## The hunt for a set electron affinity among films that contain oxygen

The search here runs through 11 films that contain oxygen, looking for an electron affinity of 4.989 eV within 0.200 eV. Each candidate is calculated in turn with PBEsol, using VASP. Earlier calculations already give the band gap of each candidate, as the table shows.

| candidate | crystal structure | film | band gap (eV) |
|---|---|---|---|
| SnO2(001) | Fd-3m | 11.2 Å | 1.141 |
| BeO(001) | P4_2/mnm | 5.4 Å | 5.363 |
| GdNbO4(101) | I4_1/a | 14.2 Å | 2.933 |
| K4C4S3N4O(010) | – | 13 Å, O at the surface | 4.275 |
| HfMoO5(100) | Pmn2_1 | 7.7 Å | 2.085 |
| In2O3(001) | C2/m | 13.2 Å | 0.758 |
| Li2NbSbO6(010) | Amm2 | 10.0 Å | 1.363 |
| ZrSiO4(001) | I4_1/a | 7.8 Å | 4.179 |
| V2SO4(010) | – | 12 Å, S at the surface | 1.091 |
| PbSbAsO6(11-20) | P312 | 7.7 Å | 2.505 |
| LaYO3(010) | – | 8 Å, La at the surface | 2.958 |

Previous results offer a hint for films that contain oxygen: where the band gap is larger, the electron affinity is mostly smaller.

The first candidate is Li2NbSbO6(010), and its electron affinity comes out as 6.206 eV. Since the value is above the target, PbSbAsO6(11-20) follows, its band gap of 2.505 eV being larger. It returns 4.728 eV. A straight line through the last two results puts the target at a band gap of about 2.303 eV. Of the candidates left, HfMoO5(100) comes nearest (2.085 eV), and it gives 4.992 eV. This is the crystal the search was looking for, found after three runs.